Calculations with SevenNet-l3i5 in SevenNet were used to find the biaxial strain in the (001) plane giving Al2SnO5 (P-1) a mean nearest-neighbour distance of 1.901 Å, within 0.001 Å. Runs were possible only at the following settings: -1.6, -0.8, 0, +0.8 and +1.6 %.

The search began at -0.8 %, which gave 1.894 Å. So far the value had been too low. It is known that stretching a crystal usually moves its atoms apart. On that basis +0.8 % was chosen next, and it gave 1.899 Å.

A linear estimate from the last two runs put the target at about +1.44 %. The run was made at +1.6 %, the nearest available, and gave 1.901 Å. That met the target of 1.901 Å within the tolerance, so the search stopped.